Target: a minimum direct gap of 4.099 eV ± 0.009 eV for Li2TaNbO6 (R-3). Setting varied: pressure. Method: mBJ in VASP. The structures had been relaxed with PBEsol before these calculations. Runs are available only at 0, 2, 4, 6 and 8 GPa.

At 0 GPa, the starting point, the result is 3.982 eV. With the first run at an end of the range and its result too low, the remaining candidates lie on one side. 4 GPa is run next and gives 4.095 eV. The search ends at 4 GPa, where the value of 4.095 eV is within tolerance.